For PtSnSe2S2 (single layer), the mean nearest-neighbour distance depends on the strain along the line at right angles to a shortest lattice vector under uniaxial stress. This search finds the strain along the line at right angles to a shortest lattice vector under uniaxial stress that gives a mean nearest-neighbour distance of 2.4770 Å, within 0.0004 Å. The calculations are done with r2SCAN in VASP. The available settings are limited to 0, +0.5, +1 and +2 %.

A first calculation is made at 0 %. It returns 2.4746 Å. The current value is too low. It is known that stretching a crystal usually moves its atoms apart. The search therefore moves to +1 %, which gives 2.4794 Å. A straight line through the last two runs reaches the target at about +0.50 %. The nearest available setting is +0.5 %. The run at +0.5 % gives 2.4769 Å. This value lies within the tolerance. The search is complete after three runs.

The following table summarizes every run. Rows follow the order in which the runs were made.

```
strain (%),mean nearest-neighbour distance (Å)
0,2.4746
1,2.4794
0.5,2.4769
```